The Fermi velocity across crystals of space group P3m1: looking for a given value

Among 10 crystals of space group P3m1, one with a Fermi velocity of 2.060 ×10⁵ m/s is wanted. Results within 0.200 ×10⁵ m/s count as a match. The Fermi velocity comes from PBEsol calculations in Quantum ESPRESSO 7.5, done for one candidate after another. Before these calculations, all structures were relaxed with PBE.

The table below shows the known mean atomic mass of each candidate.

```
candidate,mean atomic mass (u)
TiVC,36.94
HgMoSbN,108.08
In2CuSn,102.97
NbCrC,52.30
ZnInNiSb,90.16
ZrTaCN,74.55
AlWN2,59.71
NiIrRu,117.33
ZrNbC,65.38
TiWN,81.90
```

Among crystals of space group P3m1, a higher mean atomic mass mostly goes with a higher Fermi velocity. This is known from earlier results. It helps us choose the next candidate.

I started with In2CuSn. The calculation gives 8.705 ×10⁵ m/s.

This result is too high. So the next candidate should have a lower mean atomic mass. I chose NbCrC, with a mean atomic mass of 52.30 u. It gives 3.711 ×10⁵ m/s.

The last result is above the target. So I looked for a lower mean atomic mass. TiVC has a mean atomic mass of 36.94 u and gives 2.090 ×10⁵ m/s.

This crystal meets the target. No further candidates need to be checked.